### Determination of the biaxial strain in the (110) plane at which MoSi2 (I4/mmm) reaches a specified strain normal to the plane

The following runs, performed with PBE in CP2K, seek the biaxial strain in the (110) plane that brings the strain normal to the plane of MoSi2 (I4/mmm) to -0.25 %, with a tolerance of 0.05 %. Calculations are available only at the following settings: -1.5, -0.75, +0.75 and +1.5 %.

At -0.75 %, the initial calculation yields 0.25 %.

So far the result is too high. It is known that a crystal that is stretched in a plane usually gets thinner across it. The search therefore moves to +1.5 %, which yields -0.50 %.

Linear estimation from the two latest results suggests a setting of about +0.75 %. The nearest one available, +0.75 %, returns -0.25 %.

The deviation from the target is within the tolerance, and the search stops here.